# Tuning the mean nearest-neighbour distance of CdS (zinc blende) by biaxial strain in the (111) plane

At which biaxial strain in the (111) plane the mean nearest-neighbour distance of CdS (zinc blende) reaches 2.541 Å, within 0.001 Å, is determined below by a series of WC calculations in Quantum ESPRESSO. The available runs are restricted to the settings 0, +1, +2 and +3 %.

The search starts at 0 %, where the result is 2.528 Å. As the current value is too low and stretching a crystal usually moves its atoms apart, the search moves to +1 %. The result there is 2.534 Å. A linear estimate from the last two runs places the target near +2.2 %. The closest setting available, +2 %, yields 2.538 Å. The last two results, joined by a straight line, reach the target at roughly +2.8 %. At +3 %, the nearest available setting, the result is 2.541 Å. With this result the target of 2.541 Å is met within the tolerance, and the search ends.

All calculations are collected in the following table, in order of execution.

| strain (%) | mean nearest-neighbour distance (Å) |
|---|---|
| 0 | 2.528 |
| 1 | 2.534 |
| 2 | 2.538 |
| 3 | 2.541 |